Search over biaxial strain in the (001) plane for a target volume per atom in ZrTiSi4 (Amm2)

At which biaxial strain in the (001) plane does the volume per atom of ZrTiSi4 (Amm2) come to 15.535 Å³, within 0.030 Å³? This is determined by calculations with PBEsol in VASP. The search is confined to 0, +1, +2 and +3 %, since runs are possible at these settings only.

A first run at 0 % gives a value of 15.140 Å³. Status: the value is too low. It is known that stretching a crystal usually gives it more volume. Setting +2 % lies on the side this indicates, and its result is 15.522 Å³. The search ends here, since the result is close enough to the target. Total: two runs.